# Looking for the biaxial strain in the (0001) plane that gives NaTaN2 (R-3m) the wanted maximum zone-centre phonon frequency without LO shift

We want the maximum zone-centre phonon frequency without LO shift of NaTaN2 (R-3m) at 647 cm⁻¹, within 2 cm⁻¹, and need the biaxial strain in the (0001) plane that gets us there. Method: PBEsol, program: VASP. The available settings are limited to 0, +1.5, +3 and +4.5 %, and the answer must be sought among these.

Run 1 at 0 % gives 664 cm⁻¹.

Since the first run already used an extreme setting and its value was too high, the search can only move one way. +3 % is next and gives 631 cm⁻¹.

From a straight line through the two latest results, the target should be near +1.5 %. At +1.5 %, the closest option, the result is 648 cm⁻¹.

This falls within the tolerance of the target, and the search ends after three runs.

Below is the full list of runs described above, kept in run order.

```
strain (%),"max. phonon at Γ, no LO shift (cm⁻¹)"
0,664
3,631
1.5,648
```